Aim: find which of 15 crystals of three elements reaches a density of 6.9 g/cm³, give or take 0.2 g/cm³. Method SevenNet-0, program SevenNet, one crystal at a time.

I already have the mean atomic mass for each of them:

\begin{tabular}{lrr}
\hline
candidate & structure & mean atomic mass (u) \\
\hline
CrMoN2 & Pmm2 & 43.99 \\
HfSi5C6 & P3m1 & 32.58 \\
NbBiO4 & Cmmm & 60.98 \\
AlGaO3 & R3m & 28.94 \\
ZrAlNi & P-62m & 58.97 \\
Ge2SnSe3 & Cm & 83.48 \\
TaNbV4 & F-43m & 79.60 \\
SmFe2Pb2 & I4/mmm & 135.29 \\
CaAgO2 & Cmme & 44.99 \\
GaInBi2 & R3m & 150.63 \\
NiRuGe & P4/nmm & 77.46 \\
Fe2NiPt3 & P2/m & 125.94 \\
LaSbO4 & Cmc2\_1 & 54.11 \\
YNbO4 & Cmmm & 40.97 \\
V2GeC & R3m & 46.63 \\
\hline
\end{tabular}

I go by a trend from earlier results for crystals of three elements: the ones with a higher mean atomic mass mostly also have a higher density.

I start with ZrAlNi: 6.1 g/cm³. Too low, so next a crystal with a higher mean atomic mass: NiRuGe, at 77.46 u. It gives 9.6 g/cm³. The linear estimate from the last two results is a mean atomic mass of roughly 63.20 u. The closest remaining candidate is NbBiO4, at 60.98 u. Result: 6.9 g/cm³. It matches 6.9 g/cm³ within the tolerance, so this is the crystal I wanted.